At which biaxial strain in the (0001) plane does AlInP2 (R3m) reach a density of 3.71 g/cm³, within 0.01 g/cm³? Runs with TPSS in VASP 6.6.1 answer this. Runs are possible only at -4.5, -3, -1.5 and 0 %.

Starting at 0 %: 3.63 g/cm³.

As stretching a crystal usually lowers its density, a value that is too low calls for a step toward −1.5 %. That run gives 3.71 g/cm³. Close enough to the target of 3.71 g/cm³. Search finished.